# Hunting for a particular density of states near the Fermi level among crystals that contain barium

Which of 16 crystals that contain barium has a density of states near the Fermi level of 0.435 states/eV per atom, to within 0.020 states/eV per atom? To find out, the density of states near the Fermi level is calculated for one candidate at a time with r2SCAN in GPAW. The crystal structures had already been relaxed with PBEsol before these calculations were made.

What we do know beforehand is the mean atomic mass of every candidate, as follows.

| candidate | structure | mean atomic mass (u) |
|---|---|---|
| BaNi2SbAs | I4mm | 90 |
| Ba2TaRuO6 | Fm-3m | 65 |
| BaRh2Ge2 | I4/mmm | 98 |
| BaGe2 | I4_1/amd | 94 |
| Ba2Hf2SiCl5 | Immm | 84 |
| BaYMnCuO5 | P4mm | 47 |
| Ba2NiPtSe6 | P-3m1 | 100 |
| BaIn | CsCl type | 126 |
| BaLaFe2O6 | Fm-3m | 48 |
| BaGa4Sn | P3m1 | 89 |
| Ba3Al2Si2 | Immm | 75 |
| BaCu2AsP | I4mm | 74 |
| Ba2NbFeO6 | P4/mmm | 52 |
| BaNi2BiAs | I4mm | 108 |
| BaNiSe3 | P6_3/mmc | 87 |
| BaNiS3 | P6_3/mmc | 58 |

For crystals that contain barium, past results indicate that the mean atomic mass and the density of states near the Fermi level tend to rise together. A higher mean atomic mass therefore points to a higher density of states near the Fermi level, which informs the next choice.

The first candidate is BaIn, with a density of states near the Fermi level of 0.729 states/eV per atom.

That is too high, so the next candidate should have a lower mean atomic mass: BaNi2SbAs, with 90 u. It gives 0.657 states/eV per atom.

To bring the value down, the next choice has a lower mean atomic mass: BaNiS3, at 58 u, giving 0.195 states/eV per atom.

A linear estimate from the two latest results places the target at about 75 u in mean atomic mass. Ba3Al2Si2, at 75 u, is the closest remaining candidate, giving 0.430 states/eV per atom.

With that result, the search has found its crystal, after four runs.